**The biaxial strain in the (010) plane at which Si2N2O (Cmc2_1) reaches a target volume per atom**

The question here is which biaxial strain in the (010) plane sets the volume per atom of Si2N2O (Cmc2_1) to 11.760 Å³, within 0.030 Å³, and we answer it with PET-OMAD-S calculations in UPET. Only the settings -1.2, 0, +1.2 and +2.4 % are open to calculation.

The first run, at 0 %, gives 11.993 Å³. So far the result is too high, and stretching a crystal usually gives it more volume. The search therefore continues with -1.2 % and obtains 11.770 Å³. This lies within the tolerance of the target, so the search ends.